## Looking among crystals of space group P4mm for a given bulk modulus

The question is which of 12 crystals of space group P4mm has a bulk modulus of 249 GPa, within 10 GPa. We calculate the bulk modulus one candidate at a time, with MACE-MPA-0 in MACE.

For each candidate the volume per atom is known from earlier calculations, and the values are as follows.

| candidate | volume per atom (Å³) |
|---|---|
| Hf3MoC2N2 | 11.73 |
| Nb3Mo3C4 | 12.38 |
| ScVMnCo | 13.56 |
| BaPd2SbP | 23.60 |
| FeBiSO2 | 16.79 |
| Th2AsIO2 | 21.09 |
| VSiGe | 13.67 |
| TiTaNbIr9 | 14.99 |
| FeNi2Pt | 12.61 |
| CeCu2BiSe2O2 | 17.76 |
| LaB5P | 11.90 |
| Zr2HfCrN4 | 11.41 |

Earlier results for crystals of space group P4mm show that those with a larger volume per atom mostly have a lower bulk modulus, and this guides the choice.

First we calculate BaPd2SbP and obtain 49 GPa.

We are below the target, so we move to a smaller volume per atom and take FeBiSO2 (16.79 Å³). The result is 114 GPa.

That is too low, so we turn to a crystal with a smaller volume per atom: Zr2HfCrN4, whose volume per atom is 11.41 Å³. It gives 252 GPa.

So this is the crystal in question, and no further candidates need to be checked.